The target is a density of states near the Fermi level of 0.531 states/eV per atom ± 0.009 states/eV per atom for TiCoSi (P-62m). The required biaxial strain in the (0001) plane is found from PBEsol runs in Quantum ESPRESSO 7.5. Calculations are available only at -4.5, -3, -1.5 and 0 %.

The run at 0 % returns 0.711 states/eV per atom. An end setting was tried first, and its result exceeded the target. Settings on one side are left, so -3 % is run next, yielding 0.573 states/eV per atom. A linear estimate from the last two runs points to about -3.9 %. We run the nearest setting, -4.5 %, and obtain 0.534 states/eV per atom. This is within tolerance, and the search ends.